Among 8 crystals of two elements, one with a Young's modulus of 69.3 GPa, within 10.0 GPa, was sought. Candidates were calculated one after another with LDA, using CP2K 2026.2.

Values of volume per atom from earlier calculations were available for all candidates and are given below.

```
candidate    structure  volume per atom (Å³)
BP         zinc blende                 11.32
Sn3N4            I-43d                 14.30
SiC           wurtzite                 10.08
SiO2               R32                 15.53
LaZn         CsCl type                 24.78
Ca3Al            Fm-3m                 29.51
SbP3                Pm                 19.81
Ni2Sn         P6_3/mmc                 13.03
```

The choice of candidates followed earlier results for crystals of two elements, in which a larger volume per atom mostly came with a lower Young's modulus. The search began with Sn3N4, which gave 144.8 GPa. Since the value exceeded the target, the next candidate was SbP3, with a larger volume per atom of 19.81 Å³. Its result was 77.7 GPa. This crystal matched the target of 69.3 GPa, and the search was ended after two runs.